On the pressure required for a target mean nearest-neighbour distance in ZrZnH6 (R-3m)

For ZrZnH6 (R-3m), the pressure is sought at which the mean nearest-neighbour distance comes to 1.870 Å, with a tolerance of 0.003 Å. Each run uses PET-OMAD-S as implemented in UPET. The available runs are restricted to the settings 0, 5, 10 and 20 GPa.

The initial run is made at 0 GPa and gives 1.897 Å. As the current value is too high and pressure usually brings the atoms closer together, the search moves to 10 GPa. The result there is 1.872 Å. This meets the target within the tolerance, and the search is concluded.